For Fe3RuSi4 (R3), the biaxial strain in the (0001) plane is varied until the strain normal to the plane comes within 0.060 % of -0.316 %, with each setting calculated in VASP at the PBE level. Only the settings -1, -0.5, +0.5 and +1 % are available for runs.

The first run is made at +1 % and gives -0.583 %. Because a crystal that is stretched in a plane usually gets thinner across it and the current value is too low, -0.5 % is chosen for the next run. It yields 0.307 %. The last two runs are joined by a straight line, which meets the target at roughly +0.55 %. A run at +0.5 %, the nearest available setting, yields -0.296 %. With this result inside the tolerance, the search is complete after three runs.